**Rh2W2C (R-3m): adjusting biaxial strain in the (0001) plane to reach a prescribed volume per atom**

The question addressed is which biaxial strain in the (0001) plane brings the volume per atom of Rh2W2C (R-3m) to 12.43 Å³, within 0.02 Å³. Answers are obtained from PET-OMAD-S calculations carried out in UPET. Calculations are available only at the following settings: -2.25, -1.5, -0.75 and 0 %.

The initial setting is 0 %. This gives 12.82 Å³. The result up to this point is too high. Given that stretching a crystal usually gives it more volume, the setting −0.75 % is examined next. It gives 12.70 Å³. Drawing a straight line through the two most recent points, one expects the target at roughly −2.44 %. The run at −2.25 %, the nearest available setting, gives 12.44 Å³. The result at −2.25 %, 12.44 Å³, is sufficiently close to 12.43 Å³. In total, three runs were needed.

For reference, all runs discussed so far are collected below, in chronological order.

| strain (%) | volume per atom (Å³) |
|---|---|
| 0 | 12.82 |
| −0.75 | 12.70 |
| −2.25 | 12.44 |